### Selection of a crystal with a given formation energy from a set of crystals that contain magnesium

Calculations with r2SCAN+D3(BJ) in VASP 6.6.1 are used to find, among 11 crystals that contain magnesium, a crystal whose formation energy equals -1.468 eV/atom to within 0.070 eV/atom. Only one candidate is calculated at a time. Values of mean nearest-neighbour distance from earlier calculations are given below for all candidates.

\begin{tabular}{lrr}
\hline
candidate & structure & mean nearest-neighbour distance (Å) \\
\hline
Mg2CdBi2 & P-3m1 & 2.9702 \\
MgTe & rock salt & 2.9503 \\
Mg4ZnHgAs4 & P3m1 & 2.6530 \\
Mg3AsP & Pmm2 & 2.5917 \\
Mg3HgSe2S2 & Cmm2 & 2.4885 \\
MgSe & rock salt & 2.7130 \\
La3Mg & Cu3Au type & 3.5972 \\
MgZn2CdO4 & Amm2 & 1.9829 \\
MgO & rock salt & 2.0870 \\
Mg2AsCl & P3m1 & 2.5134 \\
MgS & rock salt & 2.5799 \\
\hline
\end{tabular}

Among crystals that contain magnesium, earlier results indicate that the formation energy is mostly higher where the mean nearest-neighbour distance is larger. This trend was used in selecting candidates.

The first candidate is MgS, for which a formation energy of -1.769 eV/atom is obtained. Since the value is too low, the search moves to a larger mean nearest-neighbour distance. For MgSe, with 2.7130 Å, -1.493 eV/atom is obtained. As this value lies within the tolerance of the target, the search among the crystals was concluded with this candidate.